This memo tracks a search over 14 crystals of space group Cm. Target band gap: 0.90 eV, within 0.10 eV. Runs use rSCAN in VASP 6.6.1, one crystal at a time. Before these calculations, the structures were relaxed with PBE.

The search starts from the known mean atomic mass of each crystal, listed here.

```
candidate       mean atomic mass (u)
AlGa2InSe6                      75.5
Zn3AlGa2Tl3O12                  55.6
Co2Ni3Cu                        59.6
MgIn2Cd2SiO8                    45.3
Li3Cd3Ag6Sn4                    92.5
Si3Ge5SnPb                      77.3
InB2N3                          29.7
La2Ga3Ir2Sb3                   123.7
Mg2TiSiO6                       22.1
Ga2In3As2P3                     72.7
GaIn3As2P2                      78.2
Ga4InAs4P                       72.4
AlGa2InO6                       37.7
AlGa2InS6                       47.4
```

Guide for the choice: among crystals of space group Cm, a higher mean atomic mass has mostly come with a smaller band gap in earlier results.

First candidate: AlGa2InS6. Its band gap is 1.41 eV. Too high. We choose Co2Ni3Cu, with a higher mean atomic mass of 59.6 u. It gives 0.00 eV. The last two results, on a straight line, point to a mean atomic mass of about 51.8 u. Zn3AlGa2Tl3O12 (55.6 u) is nearest and gives 0.87 eV. Result accepted: Zn3AlGa2Tl3O12, with 0.87 eV. Total: three runs.